The pressure at which LaYAl2O6 (P4/mmm) has the wanted density

Goal: find the pressure at which LaYAl2O6 (P4/mmm) has a density of 6.08 g/cm³ (±0.01 g/cm³). All runs used PBEsol in VASP. Runs are only available at 0, 1.5, 3 and 4.5 GPa.

The first run, at 1.5 GPa, gives 6.11 g/cm³. Pressure raises the density. With the current value too high, that points to 0 GPa, and the run there gives 6.07 g/cm³. That is close enough, so the search stops after two runs. An interpolation between the runs puts exactly 6.08 g/cm³ at about 0.37 GPa.